Screening crystals of space group P3m1 by minimum direct gap

Candidates: 9 crystals of space group P3m1. Target minimum direct gap: 1.1 eV, within 0.1 eV. Method: PBEsol in GPAW, one candidate at a time. Earlier calculations supply the formation energy for each candidate. The table below gives them.

| candidate | formation energy (eV/atom) |
|---|---|
| Zn2HgSeS2 | -0.548 |
| Ag2ICl | -0.356 |
| MgZnPI | -0.455 |
| YAlO3 | -3.070 |
| Zn2HgS3 | -0.594 |
| Zn3TeSeS | -0.582 |
| Mg2AsI | -0.824 |
| Y2AlInN4 | -1.023 |
| ZnCd7S8 | -0.652 |

Earlier results cover crystals of space group P3m1. In these, the minimum direct gap is mostly smaller where the formation energy is higher. The search uses this as a guide.

The opening candidate, Zn2HgSeS2, yields 0.6 eV. This undershoots. The search turns to Y2AlInN4, whose formation energy is lower at -1.023 eV/atom. The result is 1.1 eV. The result matches 1.1 eV. This crystal is the answer.